# Searching among crystals of three elements for a chosen minimum direct gap

Here we search among 12 crystals of three elements for a crystal with a minimum direct gap of 6.3 eV, give or take 0.1 eV. Each candidate is calculated separately with PBEsol0 in PySCF 2.15.1. The structures used here were not relaxed with the same method but had been relaxed beforehand with PBE+D3(BJ). We already know the mean atomic mass for all candidates, and it is listed below.

```
candidate  structure  mean atomic mass (u)
SiSeS           P3m1                    46
CdHgBr4         C2/m                   105
AlAuBr4         Cmmm                    91
Al2TeSe          R3m                    65
CdHgCl4         C2/m                    76
Cd2AsBr         P3m1                    95
In4Se3S         P3m1                    91
WMoS4          P-6m2                    68
MoTeSe        P6_3mc                   101
In2TeSe          R3m                   109
Al4Se3S         P3m1                    47
Li2ICl          P4mm                    44
```

Earlier results for crystals of three elements show that those with a higher mean atomic mass mostly have a smaller minimum direct gap, and we can use this to guide our choice. We begin with SiSeS, whose minimum direct gap comes out as 3.0 eV. Since the result is too low, the next candidate should have a lower mean atomic mass. Li2ICl, at 44 u, gives 6.4 eV. So this is the crystal we were looking for, with a result close enough to 6.3 eV. The search took two runs.